### The density of LaNbO4 (C2/c) as a function of the pressure

At which pressure does the density of LaNbO4 (C2/c) reach 6.347 g/cm³, within 0.030 g/cm³? We answer this with PET-OMAD-S calculations in UPET 0.3.1. We can run calculations at 0, 4, 8 and 12 GPa, and at no other settings.

The search begins at 4 GPa, with a result of 6.081 g/cm³. So far the value is too low. Since pressure raises the density, the next run moves to the side that this points to, with 12 GPa, and gives 6.443 g/cm³. A linear estimate from the last two results puts the target near 9.9 GPa. We therefore run at 8 GPa, the closest available setting, and obtain 6.284 g/cm³. This search finds no suitable setting. The closest result is 6.284 g/cm³, from 8 GPa, and it belongs to the neighbouring pair 8 GPa and 12 GPa, whose results lie on either side of the target of 6.347 g/cm³ without either being within the tolerance. A straight line between them reaches the target at roughly 9.6 GPa.